The question is at which biaxial strain in the (0001) plane the density of HfSn2 (P6_222) reaches 10.12 g/cm³, within 0.03 g/cm³. It is answered by calculations with r2SCAN+SOC in the unnamed code. At settings other than -1.2, 0, +1.2 and +2.4 %, no runs could be done.

At 0 %, the first calculation yields 10.35 g/cm³. It is known that stretching a crystal usually lowers its density. With the current value too high, the search therefore moves to +1.2 %, where the result is 10.14 g/cm³. With this value the tolerance is met, and the search is complete.